### Pressure as a means of setting the volume per atom of ZrO2 (fluorite)

The aim is to find the pressure at which ZrO2 (fluorite) has a volume per atom of 10.78 Å³, to within 0.02 Å³. Calculations were carried out with rigid-ion Morse in LAMMPS. Runs can be carried out at 0, 2.5, 5, 7.5 and 10 GPa and at no other settings.

The value obtained at 10 GPa, the starting point, is 10.68 Å³. So far the value is too low. It is known that pressure lowers the volume per atom. The search therefore continues with 5 GPa, and the result is 10.84 Å³. From a linear estimate based on the last two runs, about 6.9 GPa is expected to give the target. The calculation is therefore run at 7.5 GPa and returns 10.75 Å³. The search ends without a setting that satisfies the tolerance. The target, 10.78 Å³, falls between the results for the adjacent settings 5 GPa and 7.5 GPa. Of these, 7.5 GPa comes closest, giving 10.75 Å³. Interpolating linearly, the target would be reached at approximately 6.7 GPa.